Search among 10 crystals that contain barium for a shear modulus of 10.8 GPa, within 2.0 GPa. Method: MACE-MPA-0 in MACE 0.3.16, one candidate per run.

The formation energy of each candidate is known from earlier calculations:

| candidate | formation energy (eV/atom) |
|---|---|
| Ba2CaSn3O9 (P4/mmm) | -2.297 |
| Ba2SrHf3O9 (Pmm2) | -3.526 |
| Ba2PdPbO4 (I4/mmm) | -1.754 |
| Ba2ZrSnSe6 (P4/mmm) | -1.213 |
| Ba3Ta2PbO9 (P-3m1) | -2.849 |
| Ba2ZrHfO6 (Fm-3m) | -3.454 |
| BaBe2As2 (I4/mmm) | -0.618 |
| Ba2Hf2S3O3 (Fmmm) | -2.600 |
| Ba2Zr4SnPbO12 (Amm2) | -2.979 |
| Ba3ZrHf2O9 (P-3m1) | -3.478 |

Among crystals that contain barium, a higher formation energy mostly goes with a lower shear modulus, according to earlier results. The search uses this.

Starting with Ba3Ta2PbO9, the calculation gives 47.9 GPa. Too high. Next is Ba2PdPbO4, with the higher formation energy of -1.754 eV/atom, giving 32.7 GPa. Above target. Ba2ZrSnSe6, whose formation energy is higher at -1.213 eV/atom, gives 12.0 GPa. This crystal matches the target of 10.8 GPa. The search ends after three runs.